Task: find the number of layers at which InSe (C2/m) has a mean nearest-neighbour distance of 2.6905 Å, give or take 0.0005 Å. Each run uses PBE+D3(BJ) in VASP. Runs are only possible at 1, 2, 3 and 4 layers.

Run one, at 1 layer, returns 2.6718 Å.

Starting at an extreme setting gave a value that was too low. Only one direction is now open. The next run uses 3 layers and returns 2.6896 Å.

We have not gone far enough. The next run is at 4 layers, a step further on. It returns 2.6908 Å.

That lies within the tolerance. The search is complete after three runs.